Among 13 crystals of space group P-3m1, one is sought whose longitudinal speed of sound equals 7.6 km/s within 0.1 km/s. The candidates are calculated one after the other with MACE-MPA-0 in MACE.

Earlier calculations give the following values of volume per atom for the candidates.

\begin{tabular}{lr}
\hline
candidate & volume per atom (Å³) \\
\hline
AlInCu2O4 & 12.27 \\
In2Ni3Au & 15.05 \\
Pb6SeS5 & 27.74 \\
SiGe & 21.77 \\
ZrHf2C2N & 12.46 \\
Ni4Bi3Sb & 19.43 \\
CoAgSn2 & 20.09 \\
ScNiAu2O4 & 13.20 \\
Y3Sb2S & 26.96 \\
Ni2SnBi & 18.74 \\
NbMnP2 & 14.24 \\
NiCu3Pt2 & 13.38 \\
Zr2NbO6 & 11.12 \\
\hline
\end{tabular}

Among crystals of space group P-3m1, the longitudinal speed of sound has in earlier results mostly fallen as the volume per atom rises, and the search is guided accordingly.

The first candidate is Ni2SnBi, whose longitudinal speed of sound comes out as 3.9 km/s.

The result lies below the target. The next choice is therefore Zr2NbO6, whose volume per atom of 11.12 Å³ is smaller. Its result is 7.7 km/s.

This crystal therefore satisfies the condition, and the search ends after two runs.